The question was which of 10 crystals of three elements had a linear thermal expansion coefficient at 300 K of 20 ×10⁻⁶/K, within 1 ×10⁻⁶/K. The linear thermal expansion coefficient at 300 K was calculated for one candidate at a time with r2SCAN in VASP. The Debye temperature of each candidate, known from earlier calculations, was as follows.

| candidate | structure | elastic Debye temperature (K) |
|---|---|---|
| K2PtCl4 | P4/mmm | 176.78 |
| ZrNiSi | Pnma | 539.88 |
| IrSbS | P2_13 | 383.12 |
| YSc2N3 | P-3m1 | 775.85 |
| Si3GeO8 | Cmmm | 1062.79 |
| GeSiC2 | P-4m2 | 911.13 |
| InNiSn | half-Heusler | 287.50 |
| AlGa3O6 | R3 | 705.18 |
| Ni2SiGe3 | Pn-3m | 354.18 |
| TlAgS | Pnma | 135.60 |

For crystals of three elements, earlier results indicated that the linear thermal expansion coefficient at 300 K was mostly smaller where the Debye temperature was higher. This rule guided the search.

The calculation for Ni2SiGe3, the starting candidate, gave 12 ×10⁻⁶/K.

The value lay below the target, so TlAgS, with a lower Debye temperature (135.60 K), followed. It gave 20 ×10⁻⁶/K.

The crystal therefore met the requirement, and the search stopped here.